### Selection among crystals that contain bismuth by mean nearest-neighbour distance

The task is to find, among 12 crystals that contain bismuth, one with a mean nearest-neighbour distance of 2.94 Å ± 0.03 Å. The candidates are calculated one after another with rev-vdW-DF2 in VASP. Known mean atomic masses of the candidates:

```
candidate           mean atomic mass (u)
Bi4Te4SO (P2/m)                      139
SnBi2Sb2Te7 (P3m1)                   139
NbBiCl (P3m1)                        112
CuBiHN (R3m)                          72
BiI (C2/m)                           168
GeBi2Se4 (R-3m)                      115
BiSbS4 (Cm)                           76
Bi5SbS9 (Cm)                          97
Bi5SbTe9 (Cm)                        154
Pb2Bi2Te5 (P-3m1)                    163
Bi2Sb2Se3 (R-3m)                     128
GeBiSbSe4 (R3m)                      103
```

Earlier results for crystals that contain bismuth show that those with a higher mean atomic mass mostly have a larger mean nearest-neighbour distance. This guides the choice of candidates.

The search begins with NbBiCl, and the result is 2.71 Å. The last value is too low. Choosing a higher mean atomic mass leads to SnBi2Sb2Te7, with a mean atomic mass of 139 u, which gives 3.10 Å. The last two points, taken on a straight line, give about 128 u as the mean atomic mass for the target. The nearest remaining crystal is Bi2Sb2Se3, at 128 u, and it yields 2.93 Å. The search ends here after three runs: this crystal meets the target.